A lattice parameter c of 6.9992 Å, within 0.0200 Å, was sought for BiClO (P4/nmm) by varying the pressure. All runs were performed with PBE+D3(BJ) in CP2K. Results can be obtained at 0, 2, 4 and 6 GPa, and at no other settings.

The search was begun at 0 GPa, where 7.2950 Å was obtained. Because pressure usually shortens the lattice parameters, a value that is too high indicates on which side the next setting should lie. Accordingly, 4 GPa was tried, with a result of 7.0661 Å.

A linear estimate from the last two runs places the target near 5.2 GPa. The run was made at 6 GPa, the closest setting available, and gave 6.9939 Å. With this, the target was reached to within the tolerance after three runs in total.